# A crystal with the wanted degree of spin polarisation near the Fermi level among crystals that contain terbium

Using VASP 6.6.1 with PBEsol, candidates among 11 crystals that contain terbium are calculated one by one until one has a degree of spin polarisation near the Fermi level of 91 %, within 1 %. Earlier calculations give the mean nearest-neighbour distance of each candidate:

```
candidate	structure	mean nearest-neighbour distance (Å)
TbLuFe4	F-43m	2.6308
TbYAl4	P6/mmm	2.7859
TbYGa4	P6/mmm	2.6534
TbBi	rock salt	3.1394
TbTe	rock salt	3.0739
TbYNi4	F-43m	2.6333
TbZn2Ga	Heusler	2.8381
TbCdAs	P-6m2	2.8142
TbGaCd2	Heusler	3.0321
TbLuMn4	F-43m	2.6279
TbYZn4	P6/mmm	2.7234
```

Guide for the choice: in earlier results for crystals that contain terbium, mean nearest-neighbour distance and degree of spin polarisation near the Fermi level mostly rise together.

The first calculation, for TbYGa4, gives 71 %. To bring the value up, TbZn2Ga is chosen (mean nearest-neighbour distance 2.8381 Å, larger). Result: 80 %. Drawing a straight line through the two latest points gives a mean nearest-neighbour distance of roughly 3.0638 Å. TbTe, with 3.0739 Å, is nearest and yields 91 %. TbTe meets the target with 91 %, after three runs.